At which biaxial strain in the (001) plane does the density of V5SiB2 (I4/mcm) come to 5.744 g/cm³, within 0.020 g/cm³? I answered this with PBEsol calculations in GPAW. The settings are limited to -2, -1, 0, +1 and +2 %, so any run has to use one of them.

I started at -2 %, which gave 5.912 g/cm³. At this point the result was too high. It is known that stretching a crystal usually lowers its density, and that told me which side to search on. The next setting was -1 %, with a result of 5.829 g/cm³. Following a straight line through the last two runs leads to about 0.0 %. The nearest available setting, 0 %, gave 5.747 g/cm³. Since this lies within the tolerance, no further runs were needed. The search took three runs in total.